The question is at which pressure the density of Co2PF (R-3m) reaches 7.144 g/cm³, within 0.010 g/cm³, and PET-OMAD-S calculations in UPET 0.3.1 are used to find it. The choice is restricted to 0, 2, 4 and 6 GPa, since those are the only settings at which runs can be made.

A first calculation at 2 GPa comes out at 7.067 g/cm³.

At this point the result is too low. We know that pressure raises the density, so the search moves to 6 GPa, and that run gives 7.207 g/cm³.

Following a linear estimate based on the last two runs, the target lies near 4.2 GPa. The nearest available choice, 4 GPa, gives 7.138 g/cm³.

The result is within the tolerance, which ends the search after three runs.